Using VASP with PBE, we search for the strain along [100] under uniaxial stress at which the volume per atom of GeO2 (rutile) equals 9.810 Å³ within 0.006 Å³. Calculations are possible at -1.6, -0.8, 0, +0.8 and +1.6 %, but not at any setting in between.

The first run, at 0 %, gives 9.754 Å³. Our value is too low. It is known that stretching a crystal usually gives it more volume, so the search continues with +0.8 %. This gives 9.784 Å³. A linear estimate from the last two runs puts the target at about +1.49 %. The nearest setting we can use is +1.6 %, giving 9.814 Å³. This is within the tolerance, so the search stops here.